Searching crystals of space group P4/mmm that contain gold for a wanted formation energy

Task: which of 8 crystals of space group P4/mmm that contain gold has a formation energy of 0.2847 eV/atom, within 0.0500 eV/atom? We calculate the formation energy with PBE in the unnamed plane-wave code, one candidate at a time. Earlier calculations provide one more number per candidate, the mean nearest-neighbour distance. See the table.

```
candidate  mean nearest-neighbour distance (Å)
Mn6GaAuC2                                2.103
TiAu2MoO6                                2.068
Mn6InAuC2                                2.133
CuAu                                     2.718
CoAu                                     2.732
LaTi2AuO6                                2.106
Ni2AuSn                                  2.707
Mn6AlAuC2                                2.086
```

Earlier results for crystals of space group P4/mmm that contain gold show a pattern. Those with a larger mean nearest-neighbour distance mostly have a higher formation energy. This guides our choice. For LaTi2AuO6, the first candidate, the formation energy is -2.5577 eV/atom. The result is too low, so we go to a larger mean nearest-neighbour distance. The next candidate is CoAu (mean nearest-neighbour distance 2.732 Å). We get 0.2664 eV/atom. This value is close enough to 0.2847 eV/atom. We have found our crystal.